The question addressed is at which thickness of a film with (0001) faces the surface energy of TaSi2 (P6_422) comes to 2.592 J/m², within 0.003 J/m². It is answered with PBEsol calculations in GPAW 26.7.0. Runs are possible only at the following settings: 4.4, 6.6, 8.7 and 10.9 Å.

The initial calculation is performed at 10.9 Å and yields 2.619 J/m².

8.7 Å was chosen next and gave 2.594 J/m². It was selected because the first run, made at an extreme setting, gave a value that was too high, which leaves only the settings on one side. The result is close enough to 2.592 J/m², so the search is ended. In total, two runs were made.